Finding the right strain along [1-100] under uniaxial stress for a chosen density in WMoS4 (R3m)

We look for the strain along [1-100] under uniaxial stress that gives WMoS4 (R3m) a density of 6.31 g/cm³, within 0.01 g/cm³. Each run is a MACE-MPA-0+D3(BJ) calculation in MACE. Runs were possible at a fixed set of settings only. These were -1.5, 0, +1.5 and +3 %.

At 0 %, the calculation gives 6.42 g/cm³. The search tries +1.5 % next and gets 6.36 g/cm³. The reason for this choice is simple. The value was too high, and stretching a crystal usually lowers its density.

Fitting a straight line to the last two runs gives about +2.8 %. So the next run is at +3 %. It gives 6.29 g/cm³. The search ends without a match. The target of 6.31 g/cm³ lies between the results for +1.5 % and +3 %, two neighbouring settings. Neither result is within the tolerance. The closest is +3 %, with 6.29 g/cm³. A straight line between the two results reaches the target at about +2.6 %.